At which biaxial strain in the (010) plane does the maximum zone-centre phonon frequency without LO shift of Si3Ge (Imm2) reach 485.84 cm⁻¹, within 0.50 cm⁻¹? Calculations with PBEsol in GPAW answer this. Runs are possible only at 0, +0.5, +1 and +1.5 %.

With 0 % as the starting point, the value is 490.23 cm⁻¹. Starting from an extreme setting gave a value that was too high. That leaves settings on one side only, and +0.5 % comes next, with a result of 487.40 cm⁻¹. Following a straight line through the last two runs leads to about +0.78 %. At +1 %, nearest to that, the result is 484.72 cm⁻¹. The search ends without a match. Results for +0.5 % and +1 %, which are neighbours among the available settings, lie on either side of 485.84 cm⁻¹, yet both fall outside the tolerance. The nearer one is +1 %, with 484.72 cm⁻¹. Linear interpolation puts the target at roughly +0.79 %.